At which share of Sn replaced by Mg does the formation energy of Sn3PbO4 (I4mm) reach -1.7477 eV/atom, within 0.0300 eV/atom? Calculations with PBE+D3(BJ) in VASP answer this. Values are available at 0, 33.3, 66.7 and 100 %. Other settings have no entries.

The search begins at 100 %, with a result of -1.9994 eV/atom.

At the end setting of the first run, the value was too low. So the search can only move one way. 33.3 % comes next, with a result of -1.5423 eV/atom.

A straight line through the last two runs reaches the target at about 63 %. The nearest available setting is 66.7 %. It gives -1.7529 eV/atom.

This is within the tolerance. The search ends here.